**The minimum optical phonon frequency of crystals of space group Fmmm that contain tungsten: looking for a target value**

The question in this section is which of 13 crystals of space group Fmmm that contain tungsten has a minimum optical phonon frequency of 44.66 cm⁻¹, to within 1.00 cm⁻¹. The minimum optical phonon frequency was calculated one candidate at a time with EAM in LAMMPS. Earlier calculations give the bulk modulus for every candidate, as shown in the following table.

| candidate | bulk modulus (GPa) |
|---|---|
| AgW4 | 239 |
| Ta6W | 206 |
| AgW2 | 203 |
| AgW6 | 256 |
| W6Mo | 305 |
| WMo6 | 272 |
| W4Mo3 | 295 |
| TiW6 | 261 |
| Ti3W4 | 188 |
| TaW6 | 290 |
| TiW4 | 244 |
| AlW6 | 224 |
| TaW4 | 283 |

Among crystals of space group Fmmm that contain tungsten, previous results show that the minimum optical phonon frequency is mostly higher where the bulk modulus is higher, so the choice was guided by the bulk modulus. The first candidate is W4Mo3, and its minimum optical phonon frequency comes out as 57.98 cm⁻¹. Since the result is too high, I moved to AgW6, whose bulk modulus is lower at 256 GPa, and this gives 41.27 cm⁻¹. Based on a straight line through the last two results, the bulk modulus needed is about 264 GPa. The closest remaining candidate is TiW6 (261 GPa), giving 44.40 cm⁻¹. This lies close enough to the target of 44.66 cm⁻¹, so the search ended with this crystal after three runs.